Among 11 crystals that contain titanium, I want one whose formation energy is -0.590 eV/atom, within 0.100 eV/atom. I run PW91 in SIESTA, one candidate after another. I start from the mean nearest-neighbour distances calculated earlier for each candidate.

```
candidate     structure  mean nearest-neighbour distance (Å)
SrCaTi2O6         Fm-3m                                2.115
HfTi2N3          I4/mmm                                2.111
Ti2V              P-6m2                                2.642
Li4ZrTi3           I4mm                                2.868
Rb2Ti2Au2PN3       Fmm2                                2.175
SrTi2PbO6         Fm-3m                                2.138
La4Hf3TiO14        R-3m                                2.133
TiWCN               R3m                                2.140
Zr3Ti3N4             Cm                                2.128
Ti2P4Se           P-6m2                                2.390
Zr2HfTiSi8         Amm2                                2.564
```

My choice follows earlier results for crystals that contain titanium, in which the formation energy is mostly higher where the mean nearest-neighbour distance is larger.

1. Starting with HfTi2N3: -2.018 eV/atom.
2. Below target. The next choice is Ti2P4Se, with a larger mean nearest-neighbour distance of 2.390 Å, giving -0.122 eV/atom.
3. The result is above the target, so the next pick has a smaller mean nearest-neighbour distance. That is TiWCN, with 2.140 Å, and it gives -0.842 eV/atom.
4. Linear estimate: the target lies near a mean nearest-neighbour distance of 2.228 Å. The closest remaining candidate is Rb2Ti2Au2PN3 (2.175 Å), which gives -0.570 eV/atom.

So this is the one, and I stop here.